Using PBEsol in VASP 6.6.1, I looked for the strain along [100] under uniaxial stress that brings the Fermi velocity of TiAlCoPt (Pmmm) to 2.875 ×10⁵ m/s, to within 0.020 ×10⁵ m/s. I should say that runs are possible at -2, -1, 0, +1 and +2 % and at nothing in between.

I started at -1 %, which gave 2.568 ×10⁵ m/s.

That is too low, and from one run alone it isn't clear which way to go, so the second run was at -2 %. It gave 2.483 ×10⁵ m/s.

The linear estimate from the two latest runs is about +2.6 %. At +2 %, the nearest setting available, the result was 2.877 ×10⁵ m/s.

This result is close enough to 2.875 ×10⁵ m/s, so no further runs are needed. The search took three runs in total.